## Searching crystals of space group I4mm that contain oxygen for a given mean nearest-neighbour distance

Which of 14 crystals of space group I4mm that contain oxygen has a mean nearest-neighbour distance of 2.24 Å, within 0.01 Å? The mean nearest-neighbour distance is calculated for one candidate at a time, with MACE-MPA-0 in MACE. For every candidate, the mean atomic mass is known in advance and given below.

| candidate | mean atomic mass (u) |
|---|---|
| KNa2AuO2 | 52 |
| BaSrTi2O6 | 42 |
| CaGdCuO4 | 46 |
| SrMgVO4 | 32 |
| Ca3HfMoO7 | 42 |
| Cu6PbO5 | 56 |
| WSnO5 | 55 |
| Ag6PbO5 | 78 |
| ZrWO5 | 51 |
| Sr3HfRuO7 | 55 |
| Ba3SrTa2In2O12 | 64 |
| SrLaCuO4 | 51 |
| BaCuSnO4 | 55 |
| SrPb3O4 | 97 |

Earlier results for crystals of space group I4mm that contain oxygen show that those with a higher mean atomic mass mostly have a larger mean nearest-neighbour distance. This guides the choice of candidates.

The first candidate is BaSrTi2O6, and its mean nearest-neighbour distance comes out as 2.08 Å. Since the value is too low, we turn to Ba3SrTa2In2O12, with a higher mean atomic mass of 64 u. The result is 2.20 Å. A linear estimate based on the last two results points to a mean atomic mass of about 71 u, and Ag6PbO5, the nearest remaining candidate at 78 u, yields 2.24 Å. With 2.24 Å, Ag6PbO5 meets the target, after three runs in all.